We want to find the biaxial strain in the (001) plane at which GaW4S8 (F-43m) has a volume per atom of 17.508 Å³, give or take 0.020 Å³. To find it, we run PET-OMAD-S calculations in UPET. The available settings are limited to -0.75, 0, +0.75 and +1.5 %.

The first run, at 0 %, gives 17.371 Å³.

Our current value is too low, and stretching a crystal usually gives it more volume. The search therefore moves to +0.75 %, which gives 17.508 Å³.

This is close enough to the target, and no further runs are needed.